The question is which pressure brings the lattice parameter b of TiGeO4 (Cmmm) to 6.443 Å, within 0.005 Å. Calculations with CHGNet 0.3.0 in the chgnet package answer it. The available settings are limited to 0, 2.5, 5 and 7.5 GPa.

The first run, at 5 GPa, gives 6.416 Å. The last result was too low. Given that pressure usually shortens the lattice parameters, 2.5 GPa is chosen next. It yields 6.445 Å. This is within tolerance. The search ends.